Target: a change in volume per atom of -3.232 %, within 0.100 %. Candidates: 8 point defects in crystals that contain rubidium. Method: PET-OMAD-S in UPET 0.3.1, one calculation per candidate. From previous calculations, the distance to the site's neighbours of every candidate is known. The table lists them.

| candidate | crystal structure | defect | mean distance to neighbours (Å) |
|---|---|---|---|
| RbLaGe2O6 | P4/mmm | 16.7% N | 1.96 |
| Rb2SnF6 | P-3m1 | Ba-doped, cell of 27 atoms | 2.90 |
| CsRbSb2O6 | Fm-3m | 25% Sn | 2.10 |
| CsRb3 | Fm-3m | Sr-doped, cell of 32 atoms | 4.67 |
| RbAgF3 | I4/mcm | 16.7% O | 1.96 |
| RbBi2 | cubic Laves | In-doped, cell of 24 atoms | 3.27 |
| RbBr | Immm | 25% Sr, +3% biaxial strain in the (110) plane | 3.31 |
| RbIn2Au4 | I4/mcm | Sr-doped, cell of 28 atoms | 3.32 |

For point defects in crystals that contain rubidium, earlier data suggest the distance to the site's neighbours and the change in volume per atom mostly move in opposite directions: a larger distance to the site's neighbours usually means a smaller change in volume per atom. This steers the search.

First up is RbBr with 25% Sr, which gives -1.539 %.

Above target. Next is Sr-doped CsRb3, chosen for its larger distance to the site's neighbours (4.67 Å), and it gives -3.165 %.

That matches -3.232 % closely enough, so this crystal is the one.